At which shear strain between [1-100] and [0001] does the mean nearest-neighbour distance of ScAlN2 (P-3m1) reach 2.1059 Å, within 0.0020 Å? Calculations with PBEsol in SIESTA 5.4.2 answer this. For this question the available settings are 0, +1.8, +3.6 and +5.4 %. No other values can be computed.

The first run, at 0 %, gives 2.1301 Å. The search began at the edge of the available settings, where the result came out too high. This leaves one direction open, and the run with +1.8 % gives 2.1207 Å. Drawing a straight line through the two latest points puts the target at roughly +4.6 %. At +5.4 %, the nearest available setting, the result is 2.1023 Å. Since the results at +1.8 % and +5.4 % are on opposite sides of the target, a run at +3.6 %, which lies in between, follows. It gives 2.1115 Å. Between +3.6 % and +5.4 %, two neighbouring settings, the result passes the target of 2.1059 Å, yet neither run lands within the tolerance. The best available setting is +5.4 %, which gives 2.1023 Å. Joining the two results with a straight line suggests about +4.7 %.